### A search over crystals of two elements for a target degree of spin polarisation near the Fermi level

Here is the question. Which of these 8 crystals of two elements has a degree of spin polarisation near the Fermi level of 101.69 %, within 4.00 %? We calculate the degree of spin polarisation near the Fermi level one candidate at a time, with LDA in GPAW. The structures were relaxed beforehand. That was done with PBE+D3(BJ). Each candidate comes with a known mean atomic mass. The table shows these values.

| candidate | structure | mean atomic mass (u) |
|---|---|---|
| VTe2 | CdI2 type | 102.05 |
| TiCl3 | R-3 | 38.55 |
| VCl3 | R-3 | 39.32 |
| FeTe | P4/nmm | 91.72 |
| TiBr3 | R-3 | 71.89 |
| CuCl2 | CdI2 type | 44.82 |
| MoBr3 | P6_3/mcm | 83.92 |
| CoI2 | P4/mmm | 104.24 |

Among crystals of two elements, earlier results link the two properties. A higher mean atomic mass mostly comes with a lower degree of spin polarisation near the Fermi level. That guides the next choice.

We start with MoBr3. The result is 44.08 %.

That is too low. So we want a crystal whose mean atomic mass is lower. We take VCl3, with a mean atomic mass of 39.32 u. It gives 100.00 %.

That result falls inside the tolerance. The search ends here with this crystal, after two runs.